Problem: at which strain along the line at right angles to a shortest lattice vector under uniaxial stress does the minimum direct gap of MoSe2 (single layer) reach 1.685 eV, to within 0.010 eV? We answer this with LDA calculations in CP2K 2026.2. Keep in mind that calculations are available only at -2.4, -1.2, 0, +1.2 and +2.4 %, so the answer has to be one of these settings.

We start at 0 % and obtain 1.632 eV. Too low. To learn which direction helps, we make a second run at −1.2 % and obtain 1.685 eV. This is within the tolerance, so the search stops here.